The work function of Ta3CN2 (Cm) should come to 4.418 eV, within 0.010 eV. I searched for the thickness of a film with (010) faces that does this, using PBEsol in the unnamed code. We can only run it at 4.4, 5.9, 7.4 and 8.9 Å.

I began with a run at 8.9 Å. It came out at 4.496 eV.

The value from the first run was too high, and that run already used an extreme setting. So the search can only go one way. 5.9 Å comes next and gives 4.420 eV.

This lies within the tolerance of the target. The search took two runs.